The question here is which of the 8 crystals with the cubic Laves structure that contain thallium comes to a lattice parameter a of 7.184 Å, to within 0.080 Å. Calculations are done one candidate at a time, with PBE in VASP.

Known values of mean atomic mass for all candidates:

| candidate | mean atomic mass (u) |
|---|---|
| TlMo2 | 132 |
| TlO2 | 79 |
| TlSi2 | 87 |
| MgTl2 | 144 |
| TlRh2 | 137 |
| Cr2Tl | 103 |
| Tl2Hg | 203 |
| Tl2Cl | 148 |

Among crystals with the cubic Laves structure that contain thallium, a higher mean atomic mass has mostly gone with a larger lattice parameter a in earlier results. The search used this as a guide. First candidate: TlMo2, 7.674 Å. The value is above the target, so Cr2Tl is chosen for its lower mean atomic mass of 103 u. Its result is 7.187 Å. This crystal meets the target within the tolerance, and the search finished after two runs.